Adjustment of strain along [110] under uniaxial stress to reach the required minimum optical phonon frequency of Si (I4_1/amd)

This memo records a search for the strain along [110] under uniaxial stress at which Si (I4_1/amd) has a minimum optical phonon frequency of 137 cm⁻¹, within 1 cm⁻¹, using PET-OMAD-S in UPET 0.3.1. Runs are available only at the following settings: -2.4, -1.2, 0, +1.2 and +2.4 %.

The first run, at 0 %, gives 141 cm⁻¹. Since the result exceeds the target and a single point gives no direction, a probe at −1.2 % follows. It returns 142 cm⁻¹. The result moved away from the target, so the search reverses to +2.4 %, which gives 133 cm⁻¹. From a straight line through the two latest results, the target falls at roughly +0.8 %. The closest available setting is +1.2 %. It yields 137 cm⁻¹. The result meets the target of 137 cm⁻¹ within tolerance. The search ends after four runs.